At which strain along [100] under uniaxial stress does the minimum direct gap of SnPSe3 (P2_1/c) reach 1.400 eV, give or take 0.005 eV? Calculations with PBE in VASP 6.6.1 can answer that. Runs are possible at -3, -2, -1 and 0 %, and at no other settings.

The search opens at 0 %, with a result of 1.435 eV.
The opening run sat at one end of the range of settings, and its value was too high. With only one direction left to explore, we move to −1 %, which produces 1.402 eV.
That is within the tolerance, so the search ends here after two runs.